**ZrHf5N6 (P-62m): determination of the strain along [0001] under uniaxial stress that yields a specified density**

For ZrHf5N6 (P-62m), the strain along [0001] under uniaxial stress was sought at which the density equals 12.510 g/cm³ to within 0.004 g/cm³, using the chgnet package with CHGNet 0.3.0. Of all conceivable settings, runs are possible only at 0, +0.75, +1.5 and +2.25 %.

At 0 %, the first calculation yielded 12.566 g/cm³. As the result is too high and stretching a crystal usually lowers its density, the search was moved accordingly. With +1.5 %, 12.513 g/cm³ was obtained. The required value of 12.510 g/cm³ is reproduced within the tolerance. No further settings were tried.